For Li13Sn5 (P-3m1), we are looking for the pressure that gives a lattice parameter a of 4.380 Å within 0.020 Å. Each run is an r2SCAN calculation in the unnamed code. Runs are only possible at 0, 3, 6 and 9 GPa.

At 0 GPa, the starting point, the result is 4.687 Å. Our current value is too high, and pressure usually shortens the lattice parameters. That tells us which side to search, so the next setting was 3 GPa, giving 4.554 Å. Following a straight line through the last two runs, the target should be near 6.9 GPa. At 6 GPa, the nearest setting available, we get 4.455 Å. A linear estimate from the last two runs points to about 8.3 GPa. The nearest available setting is 9 GPa, and it gives 4.375 Å. This meets the target of 4.380 Å within the tolerance, and the search is finished.

The table below lists every run described above, in the order in which it was done.

```
pressure (GPa)  a (Å)
0               4.687
3               4.554
6               4.455
9               4.375
```